The candidates are 10 crystals of four elements. The goal is a mean nearest-neighbour distance of 2.07 Å, within 0.03 Å. Each candidate is calculated separately with PBE in VASP.

The mean atomic mass of every candidate is already known and is listed below.

\begin{tabular}{lrr}
\hline
candidate & structure & mean atomic mass (u) \\
\hline
ScTaGe2O8 & I-4 & 41.6 \\
EuZnAlP2 & P2\_1/m & 61.3 \\
AlGa2In2As5 & Cm & 77.1 \\
MgZnAl4O8 & F-43m & 23.3 \\
ZrAl2PbO6 & R32 & 44.8 \\
K2CuBiI6 & Fm-3m & 111.2 \\
AlGaPN & P222\_1 & 35.4 \\
Li3FeNi3O8 & R-3m & 25.4 \\
SiGeSnTe6 & Cc & 109.4 \\
BaRu2PbO6 & I-42m & 64.3 \\
\hline
\end{tabular}

In earlier results for crystals of four elements, the mean atomic mass and the mean nearest-neighbour distance mostly rise together. Candidates with a higher mean atomic mass are therefore expected to have a larger mean nearest-neighbour distance. This guides the choice.

Candidate one is SiGeSnTe6. It yields 2.66 Å. The value is too high. BaRu2PbO6 is calculated next, because its mean atomic mass of 64.3 u is lower. The result is 2.15 Å. From the two latest results, a linear estimate puts the target at a mean atomic mass of 57.2 u. The next candidate is EuZnAlP2, whose mean atomic mass is 61.3 u. The calculation gives 2.53 Å. EuZnAlP2 breaks the expected tendency. Its result is further from the target than before. The mean atomic mass is therefore not the only factor. Since the value is too high, the next crystal needs a lower mean atomic mass. Li3FeNi3O8 has a mean atomic mass of 25.4 u. Its calculated value is 1.94 Å. A straight line through the last two results puts the target at a mean atomic mass of about 33.3 u. Among the remaining candidates, AlGaPN comes nearest, at 35.4 u. It gives 2.08 Å. This crystal is the one that was looked for. The search ends here.